The question here is which of 14 crystals of space group P4/mbm has a volume per atom of 16.531 Å³, within 0.300 Å³. The volume per atom was calculated with PET-OMAD-S in UPET, for one candidate at a time.

For all candidates, the mean atomic mass is already known. The values are given in the following table.

\begin{tabular}{lr}
\hline
candidate & mean atomic mass (u) \\
\hline
CrWO6 & 41.5 \\
NaNbO3 & 32.8 \\
SrHfO3 & 62.8 \\
Sc2Ni2Sn & 65.2 \\
V3B2 & 34.9 \\
LiNbO3 & 29.6 \\
NaTaO3 & 50.4 \\
Ta3B2 & 112.9 \\
Mo3B2 & 61.9 \\
Nb3B2 & 60.1 \\
WSe3 & 105.2 \\
Zr2TaGe2 & 101.7 \\
Ta3Ga2 & 136.5 \\
LaB2C2 & 36.9 \\
\hline
\end{tabular}

The choice is guided by earlier results for crystals of space group P4/mbm: those with a higher mean atomic mass mostly also have a larger volume per atom.

Starting with WSe3, we obtain a volume per atom of 35.031 Å³. This is above the target, so we turned to LiNbO3, whose mean atomic mass of 29.6 u is lower. Its result is 11.243 Å³. From the last two results, a straight line suggests a mean atomic mass of about 46.4 u. The nearest candidate still available is NaTaO3, with 50.4 u, and its result is 11.912 Å³. This is below the target, so we turned to Sc2Ni2Sn, whose mean atomic mass of 65.2 u is higher. Its result is 16.425 Å³. That matches the target of 16.531 Å³, so this is the crystal sought, found after four runs.